Finding a crystal with the wanted effective electron mass among crystals of two elements

I was looking for one among 11 crystals of two elements with an effective electron mass of 0.724 mₑ, to within 0.040 mₑ. Each candidate was calculated in turn in VASP 6.6.1 using LDA. Before these runs, the structures had already been relaxed with r2SCAN+D3(BJ).

The band gap of each candidate was already known from earlier calculations:

```
candidate       band gap (eV)
CO2 (Pnma)                6.4
PCl5 (P4/nmm)             1.0
C5Br4 (P2_1/c)            1.8
Te2C (Pnma)               0.7
HgCl2 (Cmc2_1)            2.5
HgBr2 (Cmc2_1)            2.0
TeCl (C2/m)               0.7
GaSe (P6_3mc)             0.7
TeBr (C2/m)               0.6
Se2C (Pnma)               1.9
TeI (C2/m)                0.6
```

For crystals of two elements, a larger band gap had mostly gone with a larger effective electron mass in earlier results. I chose candidates with that in mind.

The first candidate was HgBr2, and its effective electron mass came out as 0.360 mₑ. The result fell short, so the next pick was HgCl2, which has a larger band gap (2.5 eV). That gave 0.504 mₑ. That was too low, so I took a crystal with a larger band gap next: CO2, with a band gap of 6.4 eV. It gave 0.791 mₑ. No untried candidate had a band gap between 2.5 eV and 6.4 eV, which is where the results and the search rule placed the crystal we were after. I closed the search at that point. The closest value came from CO2, at 0.791 mₑ.